Setting the density of GaIn3AsP3 (Pmm2) through the biaxial strain in the (001) plane

For GaIn3AsP3 (Pmm2), the biaxial strain in the (001) plane is sought at which the density equals 4.814 g/cm³ within a tolerance of 0.010 g/cm³. The calculations use PBEsol in VASP. At settings other than -2.4, -1.2, 0, +1.2 and +2.4 %, no runs could be done.

At 0 %, the first calculation yields 4.911 g/cm³. It is known that stretching a crystal usually lowers its density. With the current value too high, the search therefore moves to +2.4 %, where the result is 4.810 g/cm³. The deviation from the target is now within the tolerance, and the search is concluded. Between the runs, exactly 4.814 g/cm³ is reached at an interpolated setting of about +2.30 %.